Search among 10 crystals with the fluorite structure for a lattice parameter a of 5.468 Å (tolerance 0.050 Å). Each candidate run separately, CHGNet 0.3.0 in the chgnet package.

Known mean atomic mass for all candidates:

| candidate | mean atomic mass (u) |
|---|---|
| CoSi2 | 38 |
| SrF2 | 42 |
| BaF2 | 58 |
| HgF2 | 80 |
| ZrH2 | 31 |
| CaF2 | 26 |
| CaBr2 | 67 |
| MgF2 | 21 |
| CdF2 | 50 |
| NiSi2 | 38 |

Earlier results for crystals with the fluorite structure show that a higher mean atomic mass mostly goes with a larger lattice parameter a. This guides the choice of candidates here. The first candidate, HgF2, gives 5.633 Å. Too high, so the search moves to a lower mean atomic mass. CaBr2, with 67 u, gives 7.148 Å. Away from the target with CaBr2, contrary to what mean atomic mass suggested. Continuing the search. Since the value is too high, MgF2 is tried next, having a lower mean atomic mass of 21 u. It yields 5.001 Å. A line through the last two points gives mean atomic mass near 31 u. ZrH2, at 31 u, is nearest. Result 4.822 Å. Against the heuristic: ZrH2 is further from the target. Mean atomic mass is not all that counts. Continuing. To bring the result up, CdF2 is calculated next, with a higher mean atomic mass of 50 u. It gives 5.494 Å. That meets the target of 5.468 Å, so this crystal is the one looked for. Stopped after five runs.